Among 10 crystals that contain fluorine, one is sought whose minimum direct gap lies within 0.30 eV of 5.46 eV. Candidates are calculated one after the other, using HSE06 in VASP. Before these calculations, each structure had been relaxed with PBEsol. The table below gives the known mean atomic mass of every candidate.

| candidate | mean atomic mass (u) |
|---|---|
| PbIF (P4/nmm) | 117.7 |
| Cs2AgBiF6 (Fm-3m) | 69.7 |
| RbBF4 (Cmcm) | 28.7 |
| LuScF6 (P2/m) | 41.7 |
| Sn2OF5 (C2/m) | 43.6 |
| KHF2 (I4/mcm) | 19.5 |
| LaLuF6 (P2/m) | 53.5 |
| Cs2SiF6 (Fm-3m) | 45.3 |
| LiF (rock salt) | 13.0 |
| AlF3 (R-3c) | 21.0 |

Earlier data on crystals that contain fluorine link the mean atomic mass to the minimum direct gap. A higher mean atomic mass there mostly means a smaller minimum direct gap. This directs the search.

The first candidate is PbIF. Its minimum direct gap comes out at 2.77 eV. Too low. Cs2AgBiF6 is chosen next for its lower mean atomic mass of 69.7 u. The result is 5.10 eV. Linear estimate from the last two results: mean atomic mass of about 62.3 u. Nearest remaining candidate: LaLuF6, at 53.5 u. Result: 9.19 eV. Search closed without a match after three runs. The results so far and the search rule put the wanted mean atomic mass between 53.5 u and 69.7 u. No untried candidate has a mean atomic mass in that interval. The closest result was that of Cs2AgBiF6, at 5.10 eV.